The goal is an ionisation energy of 6.2 eV, within 0.2 eV, and the candidates are 16 films that contain silicon. Calculations with r2SCAN+rVV10 in the unnamed plane-wave code are done for one candidate at a time.

For each candidate, the band gap has been calculated before. These values are collected in the table below.

\begin{tabular}{lrrr}
\hline
candidate & crystal structure & film & band gap (eV) \\
\hline
Si2Sn(11-20) & P3m1 & 8.3 Å, H-capped & 1.38 \\
SiGe2Pb3C6(10-10) & P31m & 5.2 Å & 0.20 \\
MgSiO3(110) & Cmcm & 5.2 Å & 4.31 \\
SiC2(11-20) & P3m1 & 5.9 Å & 0.55 \\
Sr3SiO(100) & Pnma & 14.1 Å & 0.19 \\
Y2Si2O7(110) & C2/m & 5.4 Å & 4.27 \\
WSiC2(11-20) & P3m1 & 4.6 Å & 0.32 \\
ThHfSi2O8(100) & I-4m2 & 3.4 Å & 4.20 \\
Cs2SiF6(110) & Fm-3m & 9.4 Å & 7.40 \\
SiGeO4(110) & I4\_1md & 8.6 Å & 3.85 \\
ZrSiO4(101) & I4\_1/a & 12.9 Å & 4.09 \\
Si5Ge(11-20) & P3m1 & 7.8 Å, H-capped & 1.40 \\
Si5C(100) & I-4m2 & 3.6 Å, H-capped & 1.14 \\
Si2N2O(110) & Cmc2\_1 & 9.4 Å & 4.21 \\
Si2Ge(11-20) & P3m1 & 5.8 Å, H-capped & 1.72 \\
SiGeN2O(010) & Cm & 4.5 Å & 1.19 \\
\hline
\end{tabular}

For films that contain silicon, earlier results indicate that the ionisation energy is mostly higher where the band gap is larger. The choice of candidates follows this trend.

First, SiC2(11-20) is calculated, giving 5.2 eV. This is too low, so the next candidate has a larger band gap: Si2Ge(11-20), whose band gap is 1.72 eV. It gives 4.9 eV. For Si2Ge(11-20), the value moved away from the target rather than toward it. The band gap is therefore not all that counts, and the search goes on. Since the value is too low, the next choice is ZrSiO4(101), with a larger band gap of 4.09 eV. The result is 6.1 eV. The result lies within the tolerance, which makes this the crystal the search set out to find.